Which of 12 crystals that contain silicon has a minimum direct gap of 0.8 eV, within a tolerance of 0.1 eV? To answer this, the minimum direct gap of individual candidates is calculated in turn with rVV10 in VASP. Prior to these calculations, the crystal structures were relaxed with PBEsol. The mean atomic mass of each candidate is already known and is listed in the following table.

```json
[
  {"candidate": "Si2SnC3 (P3m1)", "mean atomic mass (u)": 35.15},
  {"candidate": "SiGe (wurtzite)", "mean atomic mass (u)": 50.36},
  {"candidate": "SiGe5N8 (Pm)", "mean atomic mass (u)": 35.95},
  {"candidate": "HfSi2C3 (P3m1)", "mean atomic mass (u)": 45.12},
  {"candidate": "CdCu2SiTe4 (I-42m)", "mean atomic mass (u)": 97.25},
  {"candidate": "SiO2 (P6_222)", "mean atomic mass (u)": 20.03},
  {"candidate": "TiSi2C3 (P3m1)", "mean atomic mass (u)": 23.34},
  {"candidate": "Si2GeC3 (P3m1)", "mean atomic mass (u)": 27.47},
  {"candidate": "Si7Ge5 (Pmm2)", "mean atomic mass (u)": 46.65},
  {"candidate": "SiGe (Cm)", "mean atomic mass (u)": 50.36},
  {"candidate": "TiSiO4 (P2/c)", "mean atomic mass (u)": 23.32},
  {"candidate": "In2Si2O7 (C2/m)", "mean atomic mass (u)": 36.16}
]
```

The choice of candidates draws on earlier results for crystals that contain silicon, which indicate that a higher mean atomic mass mostly goes together with a smaller minimum direct gap.

The first candidate is SiGe5N8, with a minimum direct gap of 2.2 eV.

Since the result exceeds the target, the next candidate is chosen with a higher mean atomic mass. This is SiGe (Cm), with a mean atomic mass of 50.36 u, and its calculation yields 0.7 eV.

As this value is within the tolerance of the target, the search is concluded, and this crystal is the one sought.